Which of 10 films with (311) faces has a surface energy of 3.737 J/m², within 0.100 J/m²? This was determined by calculating the surface energy of one candidate at a time in UPET with PET-OMAD-S. Values of mean nearest-neighbour distance known from earlier calculations are listed below for each candidate:

| candidate | crystal structure | film | mean nearest-neighbour distance (Å) |
|---|---|---|---|
| LiCd(311) | Fd-3m | 7.8 Å | 2.741 |
| Nb(311) | bcc | 5.0 Å | 2.656 |
| Rh(311) | fcc | 3.4 Å | 2.519 |
| Ru(311) | fcc | 13.5 Å | 2.586 |
| Al2Pt(311) | antifluorite | 10.7 Å | 2.484 |
| Al(311) | fcc | 3.6 Å | 2.792 |
| Pd(311) | fcc | 10.5 Å | 2.669 |
| Sr(311) | bcc | 8.0 Å | 3.940 |
| W(311) | bcc | 3.8 Å | 2.459 |
| In(311) | fcc | 9.7 Å | 3.148 |

Previous results on films with (311) faces were used as a guide. For these, a larger mean nearest-neighbour distance has mostly been accompanied by a lower surface energy. For LiCd(311), taken as the first candidate, 0.804 J/m² is obtained. This is too low, so a crystal with a smaller mean nearest-neighbour distance is taken next: Al2Pt(311), with a mean nearest-neighbour distance of 2.484 Å. It gives 1.823 J/m². Too low a value is obtained, so the search moves to a smaller mean nearest-neighbour distance. W(311), at 2.459 Å, gives 3.787 J/m². This crystal meets the tolerance and is the one that was looked for.